# Finding a target maximum zone-centre phonon frequency without LO shift among crystals that contain boron

We now ask which of 9 crystals that contain boron has a maximum zone-centre phonon frequency without LO shift of 1254.2 cm⁻¹, within 30.0 cm⁻¹. The maximum zone-centre phonon frequency without LO shift is calculated with r2SCAN in the unnamed plane-wave code, one candidate at a time.

For reference, we list the volume per atom of each candidate. These values come from earlier calculations.

| candidate | volume per atom (Å³) |
|---|---|
| Ti2InB (P6_3/mmc) | 16.2 |
| BaInBO3F2 (P-62c) | 13.3 |
| Al2GaB2As5 (Imm2) | 18.9 |
| Ga2BP3 (Cmc2_1) | 16.9 |
| AlBO3 (R-3c) | 7.9 |
| Ga3InBAs5 (R3m) | 22.1 |
| Ga3InBSb5 (R3m) | 27.9 |
| RbBF4 (Cmcm) | 18.0 |
| RuB2 (Pmmn) | 9.0 |

Earlier results for crystals that contain boron show that those with a larger volume per atom mostly have a lower maximum zone-centre phonon frequency without LO shift. We use this to guide the choice of candidates.

We start the search with Ga3InBSb5 and obtain 528.9 cm⁻¹. We are below the target, and a crystal with a smaller volume per atom comes next: BaInBO3F2, at 13.3 Å³. Its result is 1279.5 cm⁻¹. That matches the target of 1254.2 cm⁻¹, so this is the crystal we wanted, and the search is complete after two runs.